The search covers 12 crystals of space group P-6m2, looking for a density of 4.6 g/cm³ within 0.3 g/cm³. I calculated the density for one candidate at a time, with PBEsol in VASP.

For each candidate, the mean atomic mass is already known, as listed below.

| candidate | mean atomic mass (u) |
|---|---|
| HgPb5Se2S4 | 126.9 |
| Mg2AsBr | 50.9 |
| Ti2P4Se | 42.7 |
| Cr3W2N5 | 59.4 |
| MgZnAsF | 45.9 |
| Mn2AsN | 49.7 |
| Mg3CuS4 | 33.1 |
| Y2Nb2SeSN4 | 53.1 |
| InAg4Bi | 125.9 |
| HfBe7 | 30.2 |
| YFeNiPt3 | 131.4 |
| LiIn3Ni6Sb3 | 82.2 |

Among crystals of space group P-6m2, a higher mean atomic mass has mostly gone with a higher density in earlier results. I used that to guide the choice.

1. The search begins with HgPb5Se2S4. Its density is 6.7 g/cm³.
2. The result is above the target. I therefore moved to a crystal with a lower mean atomic mass, namely InAg4Bi (125.9 u), which gives 10.4 g/cm³.
3. The rule of thumb did not hold for InAg4Bi, whose value moved away from the target. The mean atomic mass is only part of the picture, and the search goes on. The next candidate is Cr3W2N5, selected for its lower mean atomic mass of 59.4 u, since the previous value was too high. Its result is 11.1 g/cm³.
4. The result for Cr3W2N5 moved away from the target, against the rule of thumb, so the mean atomic mass is not all that counts. The search goes on. To bring the value down, HfBe7 is chosen for its lower mean atomic mass of 30.2 u. It yields 4.8 g/cm³.

This is close enough to the target of 4.6 g/cm³, so the search ends here, after four runs.